At what biaxial strain in the (010) plane does Al3GaIn2As6 (Cm) reach a band gap of 0.50 eV, to within 0.02 eV? Calculations with PBE in GPAW 26.7.0 can settle this. Only the following settings are available for the runs: -1, 0, +1 and +2 %.

A first calculation at -1 % comes out at 0.65 eV. Too high on the first try, and that try was already at one end of the range. So the remaining candidates all lie on one side, and the next run uses +1 %, giving 0.36 eV. Drawing a straight line through the last two points puts the target near 0.0 %. The closest setting I can use is 0 %, and it gives 0.51 eV. The result is within the tolerance around the target, which ends the search after three runs.